Search among crystals that contain magnesium for a target formation energy

The question was which of 14 crystals that contain magnesium had a formation energy of -1.39 eV/atom, within 0.10 eV/atom. It was answered by SevenNet-0 calculations in SevenNet, one candidate after another.

Earlier calculations had already given the volume per atom for every candidate, as shown in the following table.

```
candidate,volume per atom (Å³)
Li2MgGeO4 (C2/m),9.140
MgRu2 (cubic Laves),16.135
Mg2ZrHfO6 (I4/m),12.713
MgZnCd3O5 (Cm),15.006
LiMg14Sn (Amm2),22.646
MgTe (wurtzite),34.575
MgZnIn4S8 (F-43m),22.586
MgZn3O4 (Pmc2_1),12.368
Mg4OF6 (P4_2/nmc),10.725
MgZnF4 (P-42_1m),11.767
MgCdSe2 (R-3m),22.378
Mg3ZnS2O2 (Cmmm),14.090
MgZnSi4O10 (Amm2),9.790
MgCuBi (half-Heusler),22.438
```

Among crystals that contain magnesium, a larger volume per atom mostly went with a higher formation energy in earlier results, and the search made use of this.

The first calculation, for MgTe, gave a formation energy of -0.90 eV/atom.

Since the value was too high, LiMg14Sn was calculated next, as its volume per atom of 22.646 Å³ was smaller. The result was -0.04 eV/atom.

For LiMg14Sn, the value moved the wrong way despite the rule of thumb, which showed that the volume per atom was not the only factor. The search was continued. Since the value was too high, MgZnCd3O5 was calculated next, as its volume per atom of 15.006 Å³ was smaller. The result was -1.43 eV/atom.

This crystal satisfied the target within the tolerance, and no further candidates were checked.